Selecting from crystals that contain sodium by elastic constant C12

Which of the 9 crystals that contain sodium reaches an elastic constant C12 of 61.69 GPa, within 2.00 GPa? To answer this, MACE-MPA-0 calculations in MACE 0.3.16 are run for one candidate at a time.

Each candidate's formation energy, known from earlier calculations, appears in the following table.

| candidate | formation energy (eV/atom) |
|---|---|
| NaLuZr2O6 (Fm-3m) | -2.9135 |
| BaNaCeAsO6 (F-43m) | -2.4578 |
| BaNa2SnO4 (P-6m2) | -1.7788 |
| NaSrGa6 (P4/mmm) | -0.1256 |
| Cs2NaLaCl6 (P4/mmm) | -2.2312 |
| NaLaO2 (I4_1/amd) | -2.8319 |
| NaBiO3 (R3c) | -1.2547 |
| NaLiMn4S8 (F-43m) | -0.7052 |
| NaBi2 (cubic Laves) | -0.1211 |

Guiding the choice is a trend seen in earlier results for crystals that contain sodium, where a higher formation energy mostly goes with a lower elastic constant C12.

The search opens with BaNa2SnO4, which gives 144.98 GPa. This is too high, so a crystal with a higher formation energy is next: NaBi2, with -0.1211 eV/atom. It gives 27.82 GPa. From a linear estimate through the last two results, the target lies near a formation energy of -0.6003 eV/atom. The closest remaining candidate is NaLiMn4S8, at -0.7052 eV/atom, which gives 49.31 GPa. Linear estimation from the last two results suggests a formation energy of about -1.0417 eV/atom. With -1.2547 eV/atom, NaBiO3 is the nearest candidate left. It yields 63.08 GPa. That value lies close enough to 61.69 GPa, and this crystal ends the search after four runs.